Our target is an entropy at 298 K of 31.6 J/(K·mol of atoms), within 0.8 J/(K·mol of atoms), among 13 crystals of two elements. Candidates are calculated one at a time with r2SCAN in VASP.

The mean nearest-neighbour distance of each candidate is known from earlier calculations and is listed below.

| candidate | structure | mean nearest-neighbour distance (Å) |
|---|---|---|
| Al2Cu | I4/mcm | 2.50 |
| Mg2Ge | P4/nmm | 2.70 |
| La2O3 | R-3c | 2.40 |
| AlAs | zinc blende | 2.46 |
| ZrB2 | P6/mmm | 2.07 |
| SiGe | Pmma | 2.39 |
| BaH2 | Pnma | 2.67 |
| SnO2 | Pa-3 | 2.08 |
| MgTe | R3m | 2.80 |
| InPd3 | Cu3Au type | 2.83 |
| CrSi2 | P6_222 | 2.45 |
| MgS | R3m | 2.45 |
| MnSi | CsCl type | 2.40 |

For crystals of two elements, earlier results indicate that the entropy at 298 K is mostly higher where the mean nearest-neighbour distance is larger. We rely on this when choosing candidates.

For MgTe, the first candidate, we obtain 37.4 J/(K·mol of atoms). This is too high, so we turn to a crystal with a smaller mean nearest-neighbour distance: BaH2, whose mean nearest-neighbour distance is 2.67 Å. It gives 19.1 J/(K·mol of atoms). Drawing a straight line through the last two points, we expect the target at a mean nearest-neighbour distance of roughly 2.76 Å. Mg2Ge, at 2.70 Å, is the nearest of those remaining and gives 32.9 J/(K·mol of atoms). In short, the search comes up empty. Judging by the results so far and the rule we followed, the wanted crystal should have a mean nearest-neighbour distance between 2.67 Å and 2.70 Å, but the candidates not yet computed all lie outside this range. The closest value we obtained was 32.9 J/(K·mol of atoms), for Mg2Ge.